This search aimed to find the biaxial strain in the (0001) plane that brings the minimum direct gap of Al3As2P (P3m1) to 2.466 eV, within 0.010 eV. All runs used r2SCAN in GPAW. The possible settings were 0, +0.5, +1 and +1.5 %, and runs were restricted to these.

At 0 %, the first calculation gave 2.731 eV. After the first run at the end of the range gave too high a value, the only settings left were on one side of it. We ran +1 % next. The result was 2.590 eV. A straight line through the last two runs reached the target at about +1.88 %. The nearest available setting was +1.5 %, which gave 2.470 eV. The value was within the tolerance, so we stopped after three runs.